**Finding the biaxial strain in the (001) plane that gives IrMoO5 (Amm2) a wanted mean nearest-neighbour distance**

The task: find the biaxial strain in the (001) plane at which IrMoO5 (Amm2) has a mean nearest-neighbour distance of 1.9114 Å, to within 0.0020 Å. Each run is a SevenNet-l3i5 calculation in SevenNet. Keep in mind that runs can be done at -1.5, 0, +1.5 and +3 % and nowhere in between.

Start with -1.5 %: the result is 1.8788 Å. Because stretching a crystal usually moves its atoms apart, a value that is too low points to +1.5 %. That run gives 1.9121 Å. The result is within the tolerance, so no more runs are needed. The search took two runs. For exactly 1.9114 Å, interpolation between the runs gives about +1.44 %.